This search goes through 13 crystals of space group R3 to find one with an effective electron mass of 0.293 mₑ within 0.010 mₑ. The calculations use WC in SIESTA, one crystal at a time. Earlier calculations provide the minimum direct gap for every candidate, as summarised below.

<table>
<tr><th>candidate</th><th>minimum direct gap (eV)</th></tr>
<tr><td>Hf2ZnCdO6</td><td>3.546</td></tr>
<tr><td>ScAlGaInO6</td><td>2.892</td></tr>
<tr><td>ScGa2InO6</td><td>2.753</td></tr>
<tr><td>ZnCdSn2O6</td><td>1.093</td></tr>
<tr><td>Sc2AlInO6</td><td>3.662</td></tr>
<tr><td>KNaNb2O6</td><td>1.891</td></tr>
<tr><td>ScGa2InSe6</td><td>0.525</td></tr>
<tr><td>AlGa2InO6</td><td>2.548</td></tr>
<tr><td>NaLiBi2O6</td><td>1.016</td></tr>
<tr><td>HfZn2SiO6</td><td>3.505</td></tr>
<tr><td>ScGa2InS6</td><td>1.288</td></tr>
<tr><td>ZnCdGe2O6</td><td>1.883</td></tr>
<tr><td>TiZn2PbO6</td><td>1.274</td></tr>
</table>

Among crystals of space group R3, a larger minimum direct gap has mostly gone together with a larger effective electron mass in earlier results. The search uses this as a guide. A first calculation, for HfZn2SiO6, yields 0.349 mₑ. That is above the target, so we choose ScAlGaInO6, whose minimum direct gap of 2.892 eV is smaller. It gives 0.346 mₑ. To bring the value down, we go to a smaller minimum direct gap. The candidate AlGa2InO6, at 2.548 eV, gives 0.237 mₑ. From a linear estimate through the last two results, the target lies near a minimum direct gap of 2.725 eV. The closest remaining candidate is ScGa2InO6, at 2.753 eV, which gives 0.290 mₑ. This crystal therefore meets the requirement, which completes the search.